Out of 17 crystals of the CsCl type, which one has a bulk modulus of 32 GPa within 6 GPa? Candidates are calculated one at a time with PET-MAD-S 1.6 in UPET to answer this. Earlier calculations already give the mean nearest-neighbour distance for every candidate, as listed here:

```
candidate  mean nearest-neighbour distance (Å)
CdAu                                      2.90
AlIr                                      2.60
TaNb                                      2.87
LaMg                                      3.45
TaMo                                      2.79
LaTe                                      3.42
WMo                                       2.74
ZnAg                                      2.72
LuAg                                      3.05
NbW                                       2.81
LaZn                                      3.24
LuHg                                      3.13
LiSc                                      3.02
NbMo                                      2.80
ZnPd                                      2.63
MgRh                                      2.67
LiLu                                      3.08
```

The choice of candidates is guided by earlier results for crystals of the CsCl type, in which a larger mean nearest-neighbour distance has mostly gone together with a lower bulk modulus. LaZn was calculated first and gives a bulk modulus of 43 GPa. Being too high, this calls for a candidate with a mean nearest-neighbour distance that is larger. LaTe, at 3.42 Å, gives 53 GPa. The result for LaTe moved away from the target, against the rule of thumb, so the mean nearest-neighbour distance is evidently not all that matters. The search continues regardless. As the result lies above the target, the search continues with LaMg, where the mean nearest-neighbour distance is larger at 3.45 Å, and obtains 33 GPa. This crystal fits the requirement, so no further candidates need to be checked.